Which of 11 crystals that contain silicon has a shear modulus of 24.9 GPa, within 3.0 GPa? We calculate the shear modulus with PBE in the unnamed plane-wave code, one candidate after another.

The table below collects the volume per atom of every candidate from earlier calculations.

\begin{tabular}{lr}
\hline
candidate & volume per atom (Å³) \\
\hline
Mg2SiSnN4 (I-4) & 12.5 \\
YScSi (I4/mmm) & 22.9 \\
SnSiO4 (C222\_1) & 17.5 \\
ZrSi2 (Fddd) & 16.7 \\
Ru2SiGe (P2\_1) & 14.0 \\
SiSn3 (P-4m2) & 32.1 \\
Mg4SiSn3P8 (P3m1) & 24.7 \\
Ni2Ru2Si2GeSn (Pm) & 14.7 \\
SiC (Imm2) & 10.7 \\
In4SiGe3O14 (R-3m) & 10.7 \\
MoSiAs (P4/nmm) & 15.6 \\
\hline
\end{tabular}

For crystals that contain silicon, earlier results link a larger volume per atom to a mostly lower shear modulus, and the search relies on this link.

1. We begin with Mg2SiSnN4, which gives 77.1 GPa.
2. The value exceeds the target, so we move to YScSi, whose volume per atom of 22.9 Å³ is larger. It gives 49.2 GPa.
3. A linear estimate from the last two results places the target near a volume per atom of 32.0 Å³. The nearest remaining candidate is SiSn3 (32.1 Å³), which yields 25.7 GPa.

The value lies within the tolerance, so this is the crystal in question and no further candidates need checking.